We are looking for a crystal among 15 crystals of space group R32 whose formation energy is −0.4874 eV/atom, give or take 0.1000 eV/atom. Each candidate is calculated separately with PBE in VASP.

Here are the mean nearest-neighbour distances of the candidates, all from earlier calculations.

| candidate | mean nearest-neighbour distance (Å) |
|---|---|
| BaGeO3 | 2.10 |
| Al3S2 | 2.39 |
| AlGa3O6 | 1.93 |
| ZnGeO3 | 1.95 |
| Sr3LaSi8 | 2.67 |
| CrCoO3 | 1.94 |
| LaYFe2O6 | 2.04 |
| LaSc2AlO6 | 1.97 |
| CaHfFe2O6 | 1.99 |
| LaSc2BO6 | 1.80 |
| Ta3P2C | 2.43 |
| AlIn3O6 | 2.03 |
| HfTi2PbO6 | 2.03 |
| Ti3Al2W3 | 2.57 |
| YSc2AlO6 | 1.95 |

For crystals of space group R32, earlier results suggest that the mean nearest-neighbour distance and the formation energy rise together: a larger mean nearest-neighbour distance mostly means a higher formation energy. The choice of candidate follows this rule.

First we calculate LaYFe2O6 and get −2.3657 eV/atom.

We are below the target. The next crystal, Ta3P2C, has a larger mean nearest-neighbour distance (2.43 Å) and gives −0.5270 eV/atom.

This crystal meets the target of −0.4874 eV/atom within the tolerance, so we stop after two runs.